The task is to find, among 13 crystals of space group Fmm2, one with a formation energy of -1.0220 eV/atom, give or take 0.0400 eV/atom. Each candidate is calculated in turn with PBE in Quantum ESPRESSO. Earlier calculations already give the volume per atom of each candidate. The table below lists them.

| candidate | volume per atom (Å³) |
|---|---|
| Ti3Co2Mo | 14.40 |
| Cs2HgPdI3Cl3 | 39.24 |
| K2Sr8Si3S5 | 30.43 |
| Mn3CoB2 | 8.80 |
| Li3PSe2S2 | 21.61 |
| K3PSe2S2 | 30.44 |
| TaWMo | 16.62 |
| Ta10Si3Ge3 | 16.41 |
| Na3PSe2S2 | 23.78 |
| NbWMoSi6 | 13.99 |
| Y2Zr3Hf2Ti | 24.25 |
| MnFe4Co2 | 11.38 |
| CoPd3B2 | 11.24 |

For crystals of space group Fmm2, the volume per atom and the formation energy tend to move in opposite directions. Earlier results show that a larger volume per atom mostly means a lower formation energy. The search follows that hint.

The search opens with Ti3Co2Mo. Its formation energy is -0.2129 eV/atom. That is too high, so the next candidate should have a larger volume per atom. The choice is K3PSe2S2, whose volume per atom is 30.44 Å³. It gives -0.9331 eV/atom. This is above the target. A candidate with a larger volume per atom should help, and Cs2HgPdI3Cl3 has one, at 39.24 Å³. Its result is -1.0497 eV/atom. This crystal is the one the search was looking for.